The aim is to find which of 10 crystals that contain tungsten has an elastic constant C33 of 68.66 GPa, within 0.50 GPa. The elastic constant C33 is calculated with PBE+D3(BJ) in the unnamed code, one candidate at a time.

Earlier calculations give the mean nearest-neighbour distance of each candidate, as listed in the following table.

\begin{tabular}{lrr}
\hline
candidate & structure & mean nearest-neighbour distance (Å) \\
\hline
WMoO4 & P-6m2 & 2.039 \\
W2Te3Se & P3m1 & 2.664 \\
NbWTe2S2 & P-6m2 & 2.601 \\
W2Mo2TeSe7 & P3m1 & 2.547 \\
ReWSeS3 & P3m1 & 2.420 \\
WMoTe2Se2 & P-6m2 & 2.629 \\
WMoTe4 & P-6m2 & 2.720 \\
WSnS4 & P-3m1 & 2.501 \\
WMoS4 & P-6m2 & 2.404 \\
WTeSe & P-6m2 & 2.631 \\
\hline
\end{tabular}

For crystals that contain tungsten, earlier results show a general trend: where the mean nearest-neighbour distance is larger, the elastic constant C33 is mostly higher. This trend guides the choice. The search begins with WSnS4, and the calculation gives 49.59 GPa. The value falls short of the target. The next choice is WMoTe4, which has a larger mean nearest-neighbour distance of 2.720 Å, and the calculation gives 69.05 GPa. This is close enough to the target of 68.66 GPa, and the search among the crystals ends here.